Aim: among 9 crystals of the Cu3Au type that contain rhodium, find one with a Debye temperature of 475.1 K, within 7.0 K. Candidates are calculated one by one with PBEsol in VASP 6.6.1. From earlier calculations, the candidates have the following mean nearest-neighbour distances:

| candidate | mean nearest-neighbour distance (Å) |
|---|---|
| Au3Rh | 2.833 |
| Co3Rh | 2.521 |
| CuRh3 | 2.647 |
| TaRh3 | 2.720 |
| RhRu3 | 2.665 |
| Rh3Ru | 2.669 |
| RhIr3 | 2.700 |
| AuRh3 | 2.727 |
| ScRh3 | 2.738 |

Among crystals of the Cu3Au type that contain rhodium, those whose mean nearest-neighbour distance is larger have mostly shown a lower Debye temperature in earlier results. The search uses this as a guide.

First candidate: RhRu3, with a Debye temperature of 580.6 K.

The result is too high. Next comes ScRh3, whose mean nearest-neighbour distance is larger (2.738 Å). It gives 415.1 K.

The linear estimate from the last two results is a mean nearest-neighbour distance of about 2.712 Å. The closest remaining candidate is TaRh3, at 2.720 Å: 473.1 K.

The result meets the target of 475.1 K, which ends the search with this crystal.